**A crystal with a chosen longitudinal speed of sound among crystals of space group Cm**

We look for a crystal among 14 crystals of space group Cm with a longitudinal speed of sound of 3.319 km/s. A result within 0.070 km/s counts. Each candidate is calculated on its own with Stillinger-Weber in LAMMPS 22 Jul 2025. Below is the mean nearest-neighbour distance of each candidate. These numbers are from earlier calculations.

| candidate | mean nearest-neighbour distance (Å) |
|---|---|
| Cd4HgTe2Se3 | 2.6630 |
| ZnCd2HgTe4 | 2.7231 |
| Zn3Cd5Te2Se2S4 | 2.4773 |
| Zn2CdHg2Te5 | 2.7047 |
| Cd3TeSeS | 2.5973 |
| Hg4TeSe3 | 2.6538 |
| Cd3HgTe3S | 2.6703 |
| Zn4TeSeS2 | 2.4127 |
| ZnHgSe2 | 2.5026 |
| Zn5Te2Se2S | 2.4633 |
| Hg4TeS3 | 2.5681 |
| Zn2HgSeS2 | 2.4063 |
| Cd6Te4SeS | 2.6708 |
| Zn10TeSe8S | 2.4444 |

The choice was guided by earlier results for crystals of space group Cm. In that group, those with a larger mean nearest-neighbour distance mostly have a lower longitudinal speed of sound.

First we calculate Zn5Te2Se2S. It gives 4.931 km/s.

That value is too high. We move to a larger mean nearest-neighbour distance and take ZnCd2HgTe4, whose mean nearest-neighbour distance is 2.7231 Å. The result is 3.304 km/s.

This is within the tolerance of the target. So this is the crystal we were looking for.